To see at which pressure CdF2 (fluorite) attains a longitudinal speed of sound of 5.184 km/s, within 0.040 km/s, we run a sequence of calculations with PET-OMAD-S in UPET. The calculations are limited to a fixed set of settings, namely 0, 2.5, 5 and 10 GPa, and no values in between are available.

Starting at 0 GPa, we find 4.748 km/s. The first run used a setting at one end of the available range, and its value came out too low. Only settings on one side remain, so the next run uses 5 GPa. It gives 5.176 km/s. With this the target of 5.184 km/s is reached within the tolerance, and the search ends after two runs.